## Worked example: tuning the lattice parameter a of Ga2NCl (P-6m2) through the pressure

For Ga2NCl (P-6m2), we look for the pressure at which the lattice parameter a comes to 3.213 Å, allowing a deviation of 0.004 Å. Each run uses rev-vdW-DF2 in VASP. Calculations are available only at the following settings: 0, 2, 4 and 8 GPa.

The first run, at 0 GPa, gives 3.255 Å.

Recall that pressure usually shortens the lattice parameters. The value so far being too high, the next run takes 4 GPa, and the result is 3.212 Å. With this result inside the tolerance, the search ends after two runs.